## Finding the shear strain between [001] and [110] that brings AlNi (CsCl type) to a chosen mean nearest-neighbour distance

At which shear strain between [001] and [110] does the mean nearest-neighbour distance of AlNi (CsCl type) reach 2.472 Å, within 0.005 Å? Calculations with HSE06 in the unnamed plane-wave code answer this. We can compute the crystal only at 0, +2.25, +4.5 and +6.75 %.

The first run, at +4.5 %, gives 2.430 Å.
The value falls short, but a single point gives no direction. A second run at +6.75 % yields 2.404 Å.
Drawing a straight line through the two latest points puts the target near +0.9 %. At 0 %, the nearest setting we can use, the value is 2.483 Å.
The results at 0 % and +4.5 % enclose the target. At +2.25 %, between the two, the value is 2.456 Å.
No setting meets the target. The neighbours 0 % and +2.25 % bracket 2.472 Å, but both miss it by more than the tolerance allows. Of the two, 0 % comes closest with 2.483 Å, and a straight line between them crosses the target near +0.9 %.

The table that follows brings the runs together in the order in which we performed them.

```
strain (%)  mean nearest-neighbour distance (Å)
4.5                                       2.430
6.75                                      2.404
0                                         2.483
2.25                                      2.456
```